We search 11 crystals that contain platinum for a crystal with a maximum atomic spin moment of 3.423 μB, accepting deviations up to 0.100 μB. Each candidate is calculated separately with optB86b-vdW in VASP 6.6.1. The geometries entering the calculations had been obtained earlier by relaxation with PBEsol.

Values of the density of states near the Fermi level from earlier calculations are available for all candidates and are listed below.

| candidate | DOS within 0.2 eV of the Fermi level (states/eV per atom) |
|---|---|
| MnFe5Co2NiPt (Pm) | 1.023 |
| MnAl5Co2NiPt (Pm) | 0.482 |
| MnFePt6 (P4/mmm) | 0.872 |
| Al2Co3Pt3 (Fmmm) | 1.113 |
| Ni2Pt (Immm) | 1.508 |
| FePt3 (R-3m) | 1.008 |
| Fe2Pt (R32) | 1.068 |
| MnPt3 (Cu3Au type) | 0.806 |
| Ni3Pt (Cu3Au type) | 1.642 |
| Fe3Co2Pt (P-3m1) | 1.079 |
| MnFeCoPt (P4mm) | 0.840 |

Among crystals that contain platinum, a higher density of states near the Fermi level has in earlier results mostly gone together with a smaller maximum atomic spin moment. The search uses this to decide which candidate to try.

As the first candidate we take FePt3. Its maximum atomic spin moment comes out at 2.858 μB. This is too low, so the next candidate should have a lower density of states near the Fermi level. We choose MnFeCoPt, whose density of states near the Fermi level is 0.840 states/eV per atom, and obtain 3.355 μB. That agrees with the target of 3.423 μB closely enough, so this is the crystal in question, and the search stops.